### Matching a target ionisation energy within films with (11-20) faces that contain sulfur

The question is which of 11 films with (11-20) faces that contain sulfur reaches an ionisation energy of 5.78 eV within 0.07 eV. Each candidate gets its own SCAN calculation in VASP. The crystal structures were relaxed beforehand with PBEsol, not with the method used here.

The band gap of each candidate is known from earlier calculations:

| candidate | crystal structure | film | band gap (eV) |
|---|---|---|---|
| Zn2Cd3Se2S3(11-20) | R3m | 4.1 Å | 2.56 |
| Pb2SeS(11-20) | P3m1 | 10.1 Å | 1.66 |
| SnPbTeS(11-20) | R3m | 8.6 Å | 1.00 |
| Hg2SeS(11-20) | P3m1 | 8.5 Å | 1.05 |
| Zn2Cd2TeS3(11-20) | – | 8 Å, Te at the surface | 2.60 |
| LaYS3(11-20) | P3m1 | 9.0 Å | 2.57 |
| Sn2TeS(11-20) | R-3m | 4.3 Å | 1.34 |
| Cd5Se2S3(11-20) | R3m | 4.2 Å | 2.36 |
| CdZnS2(11-20) | – | 8 Å, S at the surface | 2.62 |
| CdHgSeS(11-20) | R3m | 8.5 Å | 1.29 |
| MgCdS2(11-20) | P3m1 | 8.2 Å | 3.00 |

In earlier results for films with (11-20) faces that contain sulfur, the band gap and the ionisation energy mostly rise together, with a larger band gap usually meaning a higher ionisation energy. This guides my choice. The first candidate is Zn2Cd2TeS3(11-20), and its ionisation energy comes out as 6.08 eV. Too high, so I move to a smaller band gap and pick Zn2Cd3Se2S3(11-20) (2.56 eV). The result is 6.14 eV. Against the rule of thumb, Zn2Cd3Se2S3(11-20) takes the value further from the target. So the band gap is not the only factor, and the search continues. To bring the value down I go to a smaller band gap: Cd5Se2S3(11-20) at 2.36 eV gives 6.09 eV. Going by a straight line through the last two results, the target lies near a band gap of 1.12 eV. The closest remaining candidate is Hg2SeS(11-20), at 1.05 eV, which gives 5.73 eV. That matches the target of 5.78 eV, so the search ends here after four runs.